The aim here is to find the biaxial strain in the (010) plane at which ZnAl4Ag2Pd (Amm2) has a strain normal to the plane of 3.009 %, within 0.200 %, using WC calculations in SIESTA 5.4.2. The workflow supports runs at the following settings only: -1.6, -0.8, +0.8 and +1.6 %.

The search begins with a run at +1.6 %. The result is -1.872 %. At this point the result is too low. It is known that a crystal that is stretched in a plane usually gets thinner across it, so the search moves to +0.8 %, obtaining -1.004 %.

Still short of the target, although the direction was correct. A run further on, at -1.6 %, returns 3.000 %. This lies within the tolerance, so the search ends.

For reference, the runs are tabulated below in the sequence in which they were made.

<table>
<tr><th>strain (%)</th><th>normal strain (%)</th></tr>
<tr><td>1.6</td><td>-1.872</td></tr>
<tr><td>0.8</td><td>-1.004</td></tr>
<tr><td>-1.6</td><td>3.000</td></tr>
</table>